### Setting the bulk modulus of CdS (zinc blende) by variation of pressure

Target: bulk modulus of CdS (zinc blende) equal to 97.9 GPa, within 2.0 GPa. The pressure needed is found from PBEsol calculations in Quantum ESPRESSO. Calculations can be carried out at 0, 2, 4 and 8 GPa and at no other settings.

The search begins at 0 GPa, which gives 60.1 GPa. Since the first run, at the outermost setting, came out too low, the search is confined to the settings on one side of it. The next run, at 4 GPa, gave 79.8 GPa. The last two runs, joined by a straight line, put the target near 7.7 GPa. At 8 GPa, the nearest available setting, 96.6 GPa is obtained. This falls within the tolerance, so no further settings were tried.